## A target band gap among crystals that contain arsenic

There are 9 crystals that contain arsenic to choose from, and the target is a band gap of 1.316 eV, within 0.060 eV. Each candidate gets its own G0W0@PBE calculation in VASP. The atoms sit where a prior relaxation with PBE+D3(BJ) placed them.

Known values of mean atomic mass for all candidates are collected below.

```
candidate	structure	mean atomic mass (u)
MoAsBr	R3m	84
NaAsNF	R3m	33
GaBAsN	P-6m2	42
SiAsCl	Ima2	46
BiAsTeSe2	R3m	114
As2S3	C2/m	49
SbAsTe2S	R3m	97
Sb3AsSe3	R3m	97
SbAsTeSe2	R3m	96
```

For crystals that contain arsenic, earlier calculations suggest that the band gap is mostly smaller when the mean atomic mass is higher. The choice of candidates follows that trend.

The first candidate is SiAsCl, and its band gap comes out as 2.050 eV.

Since the value is above the target, MoAsBr follows, its mean atomic mass of 84 u being higher. It returns 0.701 eV.

To bring the value up, a crystal with a lower mean atomic mass is chosen: As2S3, at 49 u. It gives 1.292 eV.

This crystal fits, and the search ends here.